To find the biaxial strain in the (0001) plane at which ZrTa3Nb4N8 (P3m1) has a mean nearest-neighbour distance of 2.183 Å (within 0.001 Å), I ran PET-OMAD-S calculations in UPET. Runs are restricted to the following settings: -0.75, 0, +0.75 and +1.5 %.

I started at 0 %, which gives 2.188 Å.

So far the value is too high. The next setting follows from the fact that stretching a crystal usually moves its atoms apart, which points to -0.75 %. Its result is 2.183 Å. That is within the tolerance, so the search stops here.